Zn6TeSe3S2 (Pm): choosing the share of Zn replaced by Mg to reach a target lattice parameter c

We want to find the share of Zn replaced by Mg at which Zn6TeSe3S2 (Pm) has a lattice parameter c of 10.0037 Å, give or take 0.0200 Å. The runs use MACE-MPA-0 in MACE. Only the settings 0, 16.7, 50, 83.3 and 100 % can be computed, and the search is restricted to these values.

The first run, at 50 %, gives 10.1651 Å. The result lies above the target, but a single run says nothing about the direction. A second run at 100 % gives 10.4070 Å. From the last two runs, a linear estimate gives about 17 %. At 16.7 %, the nearest available setting, the result is 10.0081 Å. This meets the target of 10.0037 Å within the tolerance, so no further runs are needed.

Below, the same runs are set out in a single table, in the order in which they were carried out.

```
share replaced (%)    c (Å)
50                  10.1651
100                 10.4070
16.7                10.0081
```